The question was which of 12 crystals that contain aluminium had a minimum direct gap of 1.43 eV, within 0.08 eV. We calculated the minimum direct gap one candidate at a time, with AM05 in Elk 10.4.9. The crystal structures had been relaxed with PBE before these calculations.

The mean atomic mass was already known for every candidate. It is listed below.

\begin{tabular}{lrr}
\hline
candidate & structure & mean atomic mass (u) \\
\hline
NbAlFe2 & Heusler & 57.89 \\
AlInP2 & P3m1 & 50.94 \\
YScAlN3 & P3m1 & 33.81 \\
InAlN2 & P3m1 & 42.45 \\
TaAlFe2 & Heusler & 79.91 \\
AlN & NiAs type & 20.49 \\
AlGa2N3 & P3m1 & 34.74 \\
InAlN2 & R3m & 42.45 \\
AlBSbAs & R3m & 58.62 \\
Al2SbAs & R3m & 62.66 \\
ScAlInN3 & P3m1 & 38.13 \\
InAlSb2 & P3m1 & 96.33 \\
\hline
\end{tabular}

We relied on a trend seen in crystals that contain aluminium. Where the mean atomic mass was higher, the minimum direct gap was mostly smaller. The next candidate was picked on that basis. We started with NbAlFe2. It gave 0.24 eV. Below the target. A crystal with a lower mean atomic mass was needed. We took ScAlInN3 (38.13 u), which gave 2.16 eV. That was too high. So a crystal with a higher mean atomic mass came next: AlInP2, with 50.94 u. It gave 1.45 eV. That was within the tolerance, so this crystal was the one sought. No more crystals were tried.